Screening crystals of space group I4/mmm for a specified density of states near the Fermi level

Among 8 crystals of space group I4/mmm, a density of states near the Fermi level of 0.295 states/eV per atom, within 0.009 states/eV per atom, is sought. Each candidate is calculated in turn with HSE06 in the unnamed plane-wave code. Geometries come from a prior relaxation with PBEsol. For all candidates the mean atomic mass is known and listed below.

\begin{tabular}{lr}
\hline
candidate & mean atomic mass (u) \\
\hline
Lu2CuO4 & 68.21 \\
Fe3Co2 & 57.08 \\
InAu2 & 169.59 \\
In & 114.82 \\
La2CuO4 & 57.91 \\
AgAu2 & 167.27 \\
Au2Pd & 166.79 \\
Au2Sn & 170.88 \\
\hline
\end{tabular}

The choice is guided by earlier results for crystals of space group I4/mmm: a higher mean atomic mass usually comes with a higher density of states near the Fermi level.

For Au2Pd, the first candidate, the density of states near the Fermi level is 0.201 states/eV per atom. The result lies below the target, so InAu2 is tried next, as its mean atomic mass is higher (169.59 u). It gives 0.297 states/eV per atom. This meets the target within the tolerance, so the search ends here with this crystal.